We screen 9 crystals of three elements for an effective hole mass of 0.4 mₑ, within 0.1 mₑ, calculating one candidate after another with r2SCAN+SOC in VASP. All structures had been relaxed with PBEsol before these calculations. Each candidate's band gap, as obtained in earlier calculations, is given in the table.

```
candidate,structure,band gap (eV)
GdLuO3,P3m1,4.294
ZnCdSe2,P-4m2,1.240
CdPbSe2,P-4m2,0.988
ScGaN2,P3m1,2.628
GdLuO3,P-3m1,4.363
SnSiO3,R3m,1.533
ScAl2N3,P3m1,3.405
BiSbO4,Cmmm,1.154
B2PN,P-4m2,0.588
```

The choice is guided by earlier results for crystals of three elements: where the band gap is larger, the effective hole mass is mostly larger as well.

The effective hole mass of ScGaN2, the first candidate, comes out as 2.3 mₑ.

Too high, so we move to a smaller band gap: B2PN, with 0.588 eV, gives 0.3 mₑ.

The result is within tolerance, and the search ends with this crystal after two runs.